What biaxial strain in the (001) plane brings the mean nearest-neighbour distance of Al6CuPt2 (I4/mmm) to 2.534 Å, within 0.001 Å? This was settled by calculations with MACE-MPA-0, using MACE. No runs can be made at settings other than -0.75, 0, +0.75 and +1.5 %.

First, a run at +0.75 % was made, giving 2.546 Å.

It is known that stretching a crystal usually moves its atoms apart. With the current value too high, the search was therefore moved to -0.75 %, where 2.534 Å was found.

With this result the target of 2.534 Å is reached within the tolerance, and the search was ended after two runs.